Here we look for a crystal among 14 crystals of space group P-3m1 that contain nitrogen with a minimum direct gap of 3.96 eV, within 0.10 eV, calculating the minimum direct gap with PBE in CP2K 2026.2 candidate by candidate. Each crystal structure had first been relaxed with PBEsol, and these calculations build on that. For every candidate, the mean atomic mass is known in advance. Here it is:

```
candidate,mean atomic mass (u)
Al2InN3,35.13
GaIn2N3,56.90
Sc5GaN6,31.55
YGaN2,46.66
Al2BN3,17.80
Li2ZrN2,26.62
CaZn2N2,39.77
Sc2GaN3,33.61
Sc5InN6,35.30
ScAl2N3,23.49
Al2GaN3,27.62
Zr2SN2,48.50
Sc2InN3,41.13
ScIn2N3,52.77
```

As a guide, earlier results show that crystals of space group P-3m1 that contain nitrogen with a higher mean atomic mass mostly have a smaller minimum direct gap.

1. The first candidate is Sc2InN3, and its minimum direct gap comes out as 2.12 eV.
2. Too low. Moving to a lower mean atomic mass, the next choice is ScAl2N3 (23.49 u), which yields 2.16 eV.
3. To bring the value up, a crystal with a lower mean atomic mass is needed. Al2BN3, with a mean atomic mass of 17.80 u, gives 3.97 eV.

So this is the crystal in question, and the search stops after three runs.